At which share of Na replaced by K does the lattice parameter c of NaMgSb (P4/nmm) reach 7.80 Å, within 0.03 Å? We answer this with PET-OMAD-S calculations in UPET 0.3.1. Our choice is restricted to 0, 25, 75 and 100 %, because these are the only settings at which a run can be done.

Our first calculation is at 100 %. It gives 8.19 Å. With the first run at one end of the range giving too high a value, the search can only continue toward the other end. The next step is 25 %, which yields 7.79 Å. Since this lies within the tolerance, we stop here.